One at a time, candidates from 13 crystals of space group Fm-3m that contain oxygen are calculated with MACE-MPA-0 in MACE 0.3.16, until one shows a lattice parameter a of 8.2751 Å within 0.0200 Å. For each candidate, the mean atomic mass is already known:

```
candidate  mean atomic mass (u)
Ba2LuSbO6                    67
Mg2HfTiO6                    37
NaTiTa2O6                    53
Ba2ZrTaO6                    64
Ca2AgIO6                     41
Ba2ZnSeO6                    52
BaSrPb2O6                    74
ScNbPb2O6                    65
WSeO6                        45
BaCaZr2O6                    46
Sr2TaInO6                    57
K2TaAsO6                     43
ZrTiSn2O6                    47
```

The choice is guided by a trend seen in earlier results for crystals of space group Fm-3m that contain oxygen: those with a higher mean atomic mass mostly show a larger lattice parameter a.

The calculation for BaSrPb2O6, the first candidate, gives 8.6389 Å.

That is too high, so a crystal with a lower mean atomic mass comes next: Ba2ZrTaO6, whose mean atomic mass is 64 u. It gives 8.3898 Å.

On a straight line through the two latest results, the target corresponds to a mean atomic mass near 59 u. Next is Sr2TaInO6, the closest of those left at 57 u. It gives 8.2669 Å.

That matches the target of 8.2751 Å, and the search stops with this crystal.